We are looking for a mean nearest-neighbour distance of 1.81 Å, within 0.03 Å, among 12 crystals that contain phosphorus. The mean nearest-neighbour distance is calculated for one crystal at a time, with PBE+D3(BJ) in GPAW 26.7.0.

The table below gives the mean atomic mass of each candidate, which is known beforehand.

| candidate | structure | mean atomic mass (u) |
|---|---|---|
| B5SbP6 | Amm2 | 30.14 |
| In3SbP2 | I-4m2 | 88.03 |
| AlBPN | P-6m2 | 20.69 |
| PCl5 | P2_1/c | 34.70 |
| TaPC2 | P6_3mc | 58.99 |
| WPF | P-6m2 | 77.94 |
| GaIn2As2P | P3m1 | 80.03 |
| AlInP2 | Pmn2_1 | 50.94 |
| InP | rock salt | 72.90 |
| InPN2 | P3m1 | 43.45 |
| BSbP2 | P3m1 | 48.63 |
| AlGa3P4 | Pmm2 | 45.01 |

Among crystals that contain phosphorus, a higher mean atomic mass has mostly gone with a larger mean nearest-neighbour distance in earlier results, which tells us where to look.

The first candidate is InP. Its mean nearest-neighbour distance comes out as 2.73 Å.

Since the result exceeds the target, the next candidate has a lower mean atomic mass. This is AlBPN (20.69 u), which gives 1.83 Å.

That matches the target of 1.81 Å, so the search ends with this crystal.